Here it is shown how the pressure can be found at which the density of states near the Fermi level of LaZn2 (P6/mmm) equals 0.71 states/eV per atom to within 0.01 states/eV per atom. Each run is a calculation with PW91 in GPAW. For the relaxation of the crystal structures, which was done before these calculations, PBEsol had been used. Runs are restricted to a fixed set of settings, namely 0, 1, 2, 3 and 4 GPa.

To begin with, a calculation is made at 3 GPa. It gives 0.73 states/eV per atom.
This value is too high. From a single run it cannot be told in which direction to go, so a second run is made at 4 GPa. It gives 0.71 states/eV per atom.
The required accuracy has been reached, and the search is finished with two runs.